**Search over pressure for a chosen electronic permittivity in Cs2TeCl6 (Fm-3m)**

Search over the pressure for Cs2TeCl6 (Fm-3m), target electronic permittivity 4.09, tolerance 0.03. Method LDA, program Quantum ESPRESSO. Structures: relaxed with PBEsol before these calculations. Only the following settings are open for runs: 0, 1, 2 and 3 GPa.

First run at 0 GPa: 3.44. The starting setting was the end of the available range, and its value was too low. The search can move in one direction only. Next: 2 GPa, giving 3.92. A linear estimate gives about 2.7 GPa. Run at 3 GPa, nearest possible: 4.09. That meets the target 4.09 within tolerance. Search stopped after three runs.

The table gives every run in order of execution.

| pressure (GPa) | electronic relative permittivity |
|---|---|
| 0 | 3.44 |
| 2 | 3.92 |
| 3 | 4.09 |